We want to find, among 11 silicon vacancies, a crystal whose defect formation energy is 2.13 eV, allowing 0.10 eV. The defect formation energy is calculated for one candidate after another with PBEsol in GPAW. From earlier calculations we already know the outward shift of the neighbours of every candidate. They are collected here.

```json
[
  {"candidate": "TiSi4C5", "crystal structure": "P3m1", "defect": "Si vacancy (site 1 of 4), cell of 39 atoms", "mean outward shift of neighbours (Å)": 0.25},
  {"candidate": "ZrSiTe", "crystal structure": "P4/nmm", "defect": "Si vacancy, cell of 23 atoms", "mean outward shift of neighbours (Å)": 0.01},
  {"candidate": "Si2GeSn", "crystal structure": "Pmm2", "defect": "Si vacancy (next to 2 Ge and 2 Si), +1.5% biaxial strain in the (001) plane, cell of 31 atoms", "mean outward shift of neighbours (Å)": -0.35},
  {"candidate": "Si2GeC", "crystal structure": "P3m1", "defect": "Si vacancy (site 5 of 6), cell of 35 atoms", "mean outward shift of neighbours (Å)": 0.06},
  {"candidate": "Si7Ge", "crystal structure": "Cm", "defect": "Si vacancy (site 5 of 7), cell of 31 atoms", "mean outward shift of neighbours (Å)": 0.40},
  {"candidate": "NbSi3C4", "crystal structure": "P3m1", "defect": "Si vacancy (site 1 of 3), cell of 31 atoms", "mean outward shift of neighbours (Å)": 0.24},
  {"candidate": "Si5GeSn2", "crystal structure": "P-42m", "defect": "Si vacancy (next to 1 Ge, 1 Si and 2 Sn), cell of 31 atoms", "mean outward shift of neighbours (Å)": -0.24},
  {"candidate": "Si2Ge5", "crystal structure": "C2/m", "defect": "Si vacancy (next to 3 Ge and 1 Si), cell of 27 atoms", "mean outward shift of neighbours (Å)": -0.48},
  {"candidate": "Si3Ge", "crystal structure": "R3m", "defect": "Si vacancy (next to 3 Ge and 1 Si), cell of 27 atoms", "mean outward shift of neighbours (Å)": -0.31},
  {"candidate": "Si", "crystal structure": "C2/m", "defect": "Si vacancy (site 1 of 4), cell of 31 atoms", "mean outward shift of neighbours (Å)": -0.31},
  {"candidate": "Si5Sn2C", "crystal structure": "Cmm2", "defect": "Si vacancy (site 2 of 3), cell of 31 atoms", "mean outward shift of neighbours (Å)": -0.38}
]
```

We are guided by earlier results for silicon vacancies, in which those with a larger outward shift of the neighbours mostly show a higher defect formation energy.

First we calculate the Si vacancy in Si and obtain 2.85 eV. Too high. The next candidate, the Si vacancy in Si5Sn2C, has a smaller outward shift of the neighbours of -0.38 Å and gives 0.86 eV. A straight line through the last two results puts the target at an outward shift of the neighbours of about -0.34 Å. Of the remaining candidates, the Si vacancy in Si2GeSn comes nearest (-0.35 Å), and it gives 2.64 eV. Let us take stock. The results so far, read together with the guiding rule, place the wanted outward shift of the neighbours between -0.38 Å and -0.35 Å, with 2.13 eV as the aim. No candidate we have not yet tried falls inside that window, so the search stops here. The nearest we came was 2.64 eV, for the Si vacancy in Si2GeSn.